The aim is to identify, among 15 films with (11-20) faces, a crystal with a surface energy within 0.080 J/m² of 0.839 J/m². The surface energy is obtained with r2SCAN+rVV10 in the unnamed plane-wave code for a single candidate at a time. Earlier calculations provide the mean nearest-neighbour distance for every candidate. These values are given in the following table.

```
candidate           crystal structure    film  mean nearest-neighbour distance (Å)
Zr2TaSiC4(11-20)                 P3m1   8.5 Å                               2.0042
InGaZnO4(11-20)                   R3m   5.0 Å                               1.9288
LiNbO3(11-20)                     R3c  10.3 Å                               1.8731
Cs2TiBr3Cl3(11-20)                R3m  14.8 Å                               2.6751
ZnS(11-20)                   wurtzite   3.8 Å                               2.2423
BaMg2As2(11-20)                 P-3m1  11.2 Å                               2.7657
InCuO2(11-20)                P6_3/mmc   6.7 Å                               1.8893
Ti2CoNi2Si4(11-20)               P3m1   5.8 Å                               2.2879
NbN(11-20)                    WC type  14.6 Å                               2.1818
RbPb2AsBr2(11-20)               P-6m2   4.3 Å                               2.9566
Zn4TeSe2S(11-20)                 P3m1  10.0 Å                               2.3839
ZrGe2O6(11-20)                  P-31m   9.8 Å                               1.8686
CaClF(11-20)                 P6_3/mmc   5.9 Å                               2.3741
ZnTe(11-20)                    P6_422  11.4 Å                               2.6121
GaInAs2(11-20)                   P3m1  10.4 Å                               2.4977
```

Within films with (11-20) faces, earlier calculations show that a lower surface energy mostly accompanies a larger mean nearest-neighbour distance. Candidates are chosen with this in mind. The first calculation concerns ZnTe(11-20), and the result is 0.542 J/m². Since the value is too low, GaInAs2(11-20) is calculated next, its mean nearest-neighbour distance (2.4977 Å) being smaller. The result is 0.612 J/m². According to a linear estimate, a mean nearest-neighbour distance of approximately 2.1267 Å should meet the target. The nearest of the remaining crystals is NbN(11-20), whose mean nearest-neighbour distance is 2.1818 Å, and the calculation gives 3.538 J/m². Drawing a straight line through the last two points, one expects the target at a mean nearest-neighbour distance of roughly 2.4732 Å. Zn4TeSe2S(11-20), with 2.3839 Å, lies nearest to this and yields 0.409 J/m². The last two results, joined by a straight line, suggest a mean nearest-neighbour distance of about 2.3561 Å. Among the candidates not yet calculated, CaClF(11-20) (2.3741 Å) is closest. It gives 0.794 J/m². This crystal therefore meets the requirement, and the search ends.